# Finding the biaxial strain in the (11-20) plane that gives BaCd2P2 (P-3m1) the maximum zone-centre phonon frequency without LO shift we want

We want the biaxial strain in the (11-20) plane at which the maximum zone-centre phonon frequency without LO shift of BaCd2P2 (P-3m1) reaches 251.96 cm⁻¹, within 2.00 cm⁻¹, and we find it with PBEsol calculations in GPAW 26.7.0. We can only run calculations at -3, -1.5, 0, +1.5 and +3 %, so those are the settings we have to work with.

We begin with 0 %, which gives 258.35 cm⁻¹.

We're above the target, but with a single run we can't tell which direction helps. So we run at −1.5 % and get 267.38 cm⁻¹.

Fitting a straight line to the last two results, we land at roughly +1.1 %. The closest setting is +1.5 %, and there we get 251.24 cm⁻¹.

We now hit 251.96 cm⁻¹ within the tolerance, which finishes the search after three runs.

This table collects the runs described above, in the order we did them.

| strain (%) | max. phonon at Γ, no LO shift (cm⁻¹) |
|---|---|
| 0 | 258.35 |
| −1.5 | 267.38 |
| 1.5 | 251.24 |